Searching among films that contain scandium for a chosen band gap

Among 13 films that contain scandium, we look for one whose band gap is 1.43 eV, to within 0.10 eV. Each candidate is calculated separately with PBEsol, using VASP. For reference, we list the mean nearest-neighbour distance of each candidate. These values come from earlier calculations.

| candidate | crystal structure | film | mean nearest-neighbour distance (Å) |
|---|---|---|---|
| BaLaScHfO6(001) | – | 9 Å, Sc at the surface | 2.1132 |
| ScAgGe(10-10) | – | 8 Å, Ag at the surface | 2.6581 |
| LuSc2S3(110) | – | 11 Å, Lu at the surface | 2.5566 |
| YScAl2N4(11-20) | R-3m | 7.8 Å | 2.0257 |
| ScZnInO4(11-20) | R3m | 3.4 Å | 1.9600 |
| ScAlTeC(11-20) | R3m | 3.8 Å | 2.2028 |
| YScInN3(110) | I4mm | 7.0 Å | 2.2378 |
| ScGaN2(11-20) | R-3m | 6.2 Å | 1.9814 |
| MgScAg2(110) | – | 10 Å, Mg at the surface | 2.8538 |
| YSc2AlInN5(010) | Imm2 | 4.6 Å | 2.1551 |
| MgSc6Zn2Al3(110) | – | 7 Å, Zn at the surface | 2.8893 |
| Sc2ZnAgGe2(10-10) | – | 8 Å, Zn at the surface | 2.6494 |
| ScAlO3(11-20) | R3m | 9.6 Å | 1.8743 |

Earlier results for films that contain scandium show that those with a larger mean nearest-neighbour distance mostly have a smaller band gap. We use this to guide the choice of candidates.

1. Our starting candidate is LuSc2S3(110). Its band gap turns out to be 0.00 eV.
2. We are below the target, and a crystal with a smaller mean nearest-neighbour distance comes next: ScAlTeC(11-20), at 2.2028 Å. Its result is 1.42 eV.

With this, the target of 1.43 eV is met, and the search among the crystals ends.